The task is to find the pressure that gives HfZn2SnO6 (R3) a minimum direct gap of 3.023 eV, to within 0.020 eV. The runs use PBEsol in GPAW 26.7.0. Calculations are available only at the following settings: 0, 4, 8 and 16 GPa.

Starting at 0 GPa, the run gives 2.660 eV. The opening run took the outermost setting and fell short of the target. This leaves a single direction open. Moving to 8 GPa gives 2.875 eV.

Drawing a straight line through the last two results puts the target near 13.5 GPa. At the nearest setting, 16 GPa, the result is 3.030 eV. That falls within the tolerance, which ends the search. It took three runs in total.